**Which share of Al replaced by In gives AlP (zinc blende) the wanted Debye temperature**

I want to know at which share of Al replaced by In the Debye temperature of AlP (zinc blende) reaches 441.7 K, within 20.0 K. I answer this with GFN1-xTB calculations in tblite 0.8.0. The available runs cover 0, 25, 50 and 100 % and nothing in between.

The run at 0 % comes out at 482.1 K. My first run used a setting at one end of the available range, and the value came out too high. That left only the settings on one side. I ran 50 % next, and it gave 327.7 K.

The target lies between the results at 0 % and 50 %, so I run 25 %, between them. It gives 375.6 K. The search ends without a match. The target, 441.7 K, falls between the results for the neighbouring settings 0 % and 25 %, and neither of them is close enough. I list 0 % as the nearest, with 482.1 K. Interpolating linearly between the two, I would expect the target at about 9 %.